# Share of Pd replaced by Pt as a control on the density of Pd2Ge (P-62m)

I sought the share of Pd replaced by Pt at which the density of Pd2Ge (P-62m) comes to 10.8 g/cm³ with a tolerance of 0.3 g/cm³, running LDA calculations in VASP at several settings. The available data are limited to the settings 0, 16.7, 66.7, 83.3 and 100 %.

At 16.7 %, the starting point, the result is 12.0 g/cm³. Being above the target, this result calls for a second run to establish the direction. At 83.3 % I obtain 16.1 g/cm³. That step moved the value away from the target. The next run was therefore on the other side, at 0 %, and gives 11.0 g/cm³. The result falls within the tolerance, and three runs were enough to reach it.